For TaNbC2 (P-6m2), the question is which pressure gives a density of 11.07 g/cm³, with a tolerance of 0.03 g/cm³. The runs use r2SCAN in VASP. Calculations are available only at 0, 5, 10 and 20 GPa.

The calculation at 10 GPa, the first in the series, gives 11.40 g/cm³.

So far the value is too high. It is known that pressure raises the density, and this points to 5 GPa as the next setting. The calculation there gives 11.24 g/cm³.

By a linear estimate from the last two runs, the target lies at about -0.3 GPa. The closest setting that can be used is 0 GPa, and it gives 11.07 g/cm³.

That is close enough to the target of 11.07 g/cm³, and the search stops here.